Task: find, among 9 crystals of four elements, a crystal whose bulk modulus is 106 GPa (tolerance 5 GPa). Method: MACE-MPA-0+D3(BJ), program: MACE 0.3.16, one candidate per run. For each candidate, the volume per atom is already available from previous calculations:

| candidate | volume per atom (Å³) |
|---|---|
| CsLiNb2O6 (R3) | 17.643 |
| GaIn3Cd2O8 (R-3m) | 13.522 |
| Ba2TiPbO6 (Fm-3m) | 14.333 |
| Sb4AsTe4Br (Cm) | 30.558 |
| AlGaCu2O4 (Pnnm) | 10.616 |
| Mg2CdSeS2 (Cmc2_1) | 24.527 |
| K2LaLuTe4 (C2/m) | 35.311 |
| MgBeHg2S4 (P3m1) | 21.961 |
| ErYV2O8 (I-4) | 11.991 |

Within crystals of four elements, earlier results show that candidates with a larger volume per atom mostly have a lower bulk modulus. The next candidate is chosen accordingly.

For ErYV2O8, the first candidate, the calculated bulk modulus is 146 GPa.

Since the value exceeds the target, we move to a larger volume per atom and take CsLiNb2O6, whose volume per atom is 17.643 Å³. The result is 49 GPa.

From the last two results, a straight line places the target near a volume per atom of 14.322 Å³. Nearest among those left: Ba2TiPbO6 (14.333 Å³). Result: 136 GPa.

The search ends without a match. From the results so far and the rule that guided the search, the wanted crystal should have a volume per atom between 14.333 Å³ and 17.643 Å³, but none of the untried candidates falls in that interval. The closest result was that of Ba2TiPbO6, at 136 GPa.